**Selection of a crystal by minimum direct gap from crystals with the wurtzite structure**

This search runs through 11 crystals with the wurtzite structure one at a time, calculating the minimum direct gap with optB88-vdW in VASP 6.6.1, until one gives 4.35 eV within 0.30 eV.

From earlier calculations, the volume per atom is known for each candidate. The values are:

\begin{tabular}{lr}
\hline
candidate & volume per atom (Å³) \\
\hline
ZnS & 20.06 \\
InP & 26.37 \\
SiGe & 21.85 \\
CdS & 25.91 \\
SiC & 10.51 \\
BN & 5.96 \\
GaN & 11.69 \\
BeO & 6.98 \\
GeC & 12.47 \\
LiI & 32.53 \\
LiCl & 20.45 \\
\hline
\end{tabular}

For crystals with the wurtzite structure, earlier results link a larger volume per atom to a smaller minimum direct gap in most cases. Candidates are chosen with this in mind.

Run 1: CdS, with a minimum direct gap of 0.99 eV. Too low. A crystal with a smaller volume per atom is chosen, GeC (12.47 Å³), and gives 2.64 eV. This is too low, so the next candidate has a smaller volume per atom: BeO, with 6.98 Å³. It gives 7.74 eV. Fitting a straight line to the last two points places the target near a volume per atom of 10.63 Å³. SiC, with 10.51 Å³, is nearest among those left and yields 4.08 eV. With this result inside the tolerance, the crystal is identified and the search is complete after four runs.